Target: change in volume per atom of -16.9 % for H2SeC6S2I2 (P-1), within 0.6 %. Setting to vary: pressure. Calculations with r2SCAN+rVV10 in the unnamed code. Settings are limited to 2, 4, 6 and 8 GPa. Other values cannot be run.

Started at 8 GPa. Result: -20.0 %. Too low at the first run, which sat at the edge of the settings. So we can only go one way. The next run uses 6 GPa. Result: -17.2 %. This is within the tolerance of the target. The search ends.